The aim is to find the biaxial strain in the (001) plane at which the strain normal to the plane of Y2Tl2S3O (Pm) reaches 1.7 %, within 0.2 %. Calculations with PET-MAD-S 1.6 in UPET are used to answer this. Only the settings -2, -1, +1 and +2 % were available for the runs.

The first run, at +1 %, gives -0.8 %.
At this point the result is too low. It is known that a crystal that is stretched in a plane usually gets thinner across it. This points the search toward -1 %, where the value is 0.9 %.
A linear estimate from the last two results places the target near -1.9 %, so the next run is at -2 %, the closest available setting. It yields 1.7 %.
The result lies within the tolerance, and the search is complete after three runs.

The following table gathers every run from the preceding description, in chronological order.

```
strain (%)  normal strain (%)
1                        -0.8
-1                        0.9
-2                        1.7
```